## Share of Ga replaced by Al as a means of setting the shear modulus of BeGa2O4 (P2_1/m)

At which share of Ga replaced by Al does the shear modulus of BeGa2O4 (P2_1/m) attain 58 GPa, within a tolerance of 1 GPa? This question is addressed by PBE calculations in the unnamed code. In the present work, only the settings 25, 50, 75 and 100 % were accessible to calculation.

A first calculation is made at 100 %, giving 66 GPa. A result that is too high at the outermost setting leaves only one direction open. The subsequent run therefore used 75 %, for which the value was 61 GPa. From a linear estimate through the last two points, the target is expected near 60 %. We therefore run at 50 %, the closest available setting, and obtain 57 GPa. This value lies within the tolerance, and the search therefore ends after three runs.